Among 14 crystals that contain niobium, a crystal with a density of 5.98 g/cm³ is sought, within a tolerance of 0.20 g/cm³. Each candidate is calculated in turn, with PBE in GPAW 26.7.0. The mean atomic mass is already known for every candidate and is listed below.

```
candidate	structure	mean atomic mass (u)
Ta2NbSi6	C222	69.3
HfTi2NbSi4	Pmmm	59.9
Ti3Nb3Al2C4	P3m1	43.7
LuNbO4	P-4m2	55.3
NbVSi2	Cmmm	50.0
TaNb3Co12	P4/mmm	72.9
Hf2NbC2N	I4mm	81.3
Ti2NbN3	Immm	38.4
TaNb4C4N	Amm2	61.5
Nb2FeCoS2	Pm	60.8
NbVW2Si4Ge4	Pmma	76.2
Ta2Nb2AsP3	C2	89.4
Ti4NbN5	C2/m	35.4
TaNbC2	Pmm2	74.5
```

For crystals that contain niobium, previous results indicate that the density is mostly higher when the mean atomic mass is higher. This is used to order the candidates.

The search began with TaNb4C4N. Its density came out as 8.93 g/cm³. The result exceeds the target. The next candidate is therefore Ti4NbN5, whose mean atomic mass is lower at 35.4 u. Its result was 5.98 g/cm³. The result matches the target of 5.98 g/cm³, so this is the crystal that was looked for. The search took two runs.